This workflow searches for the pressure that brings the band gap of LuNbO4 (P-4m2) to 1.123 eV (tolerance 0.010 eV). Each run is a PBE calculation in FLEUR. Structural relaxation was carried out separately, using PBEsol, before the properties were calculated. Only the settings 0, 5, 10 and 20 GPa are available for runs in this workflow.

The search begins with a run at 0 GPa. The result is 1.355 eV.

The first run used a setting at the end of the available range, and its result was too high. Only settings on one side therefore remain, and the next to try is 10 GPa, which gives 1.248 eV.

Drawing a straight line through the two most recent points suggests about 21.7 GPa. The closest setting that can be used is 20 GPa, yielding 1.123 eV.

With this value inside the tolerance, the workflow finishes.